Calculations with r2SCAN, run in the unnamed code, are used to find the share of In replaced by Sc that brings the lattice parameter c of InCuO2 (R-3m) to 17.23 Å, allowing 0.01 Å either way. Only certain settings are open to the calculations here, namely 0, 33.3, 66.7 and 100 %.

Starting at 66.7 %, we obtain 17.15 Å.

Too low, then. Since one result says nothing about the direction of change, a further run follows at 33.3 %, producing 17.23 Å. The result is within the tolerance, so the search finishes after two runs.